Runs with LDA in VASP determine at which strain along [110] under uniaxial stress the density of AlNi (CsCl type) comes to 6.172 g/cm³, within 0.006 g/cm³. Calculations can be run at -2, -1, 0, +1 and +2 % only.

The first run, at 0 %, gives 6.233 g/cm³. The value so far is too high. Since stretching a crystal usually lowers its density, the next run uses +1 %, which gives 6.202 g/cm³. A straight line through the last two runs reaches the target at about +2.0 %. The nearest available setting, +2 %, gives 6.169 g/cm³. This is within the tolerance. The search is complete after three runs.